### Finding the biaxial strain in the (100) plane that gives In4As3P (Cmm2) a chosen maximum zone-centre phonon frequency without LO shift

Which biaxial strain in the (100) plane gives In4As3P (Cmm2) a maximum zone-centre phonon frequency without LO shift of 316.65 cm⁻¹, within 1.00 cm⁻¹? We answer this with GFN1-xTB calculations in tblite. Runs are available at 0, +1.2, +2.4 and +3.6 % and at no other setting, so the answer must be one of these.

At 0 %, our first run yields 332.38 cm⁻¹.

Our first choice is the setting at one end of the range, and the result is too high. Only one side is left to search. We continue with +2.4 %, which gives 316.44 cm⁻¹.

That value lies close enough to the target, 316.65 cm⁻¹, and we stop after two runs.